For PbO (Pbcm), we seek the share of Pb replaced by Sr at which the density equals 9.555 g/cm³ within 0.200 g/cm³, using r2SCAN+rVV10 calculations in the unnamed plane-wave code. For reference, the available settings are 0, 25, 50, 75 and 100 %, and no others.

Starting at 75 %, the calculation gives 6.455 g/cm³.

With the value too low and only one point so far, we add a run at 100 %, which gives 5.066 g/cm³.

From the last two runs, a linear estimate gives roughly 19 %. The next run is at 25 %, the nearest available setting, with a result of 8.873 g/cm³.

A straight line through the last two runs reaches the target at about 12 %. The nearest available setting is 0 %, which gives 9.642 g/cm³.

That is close enough to the target of 9.555 g/cm³, and the search stops here.

All runs described so far appear in the following table, in the order they were carried out.

```
share replaced (%)  density (g/cm³)
75                            6.455
100                           5.066
25                            8.873
0                             9.642
```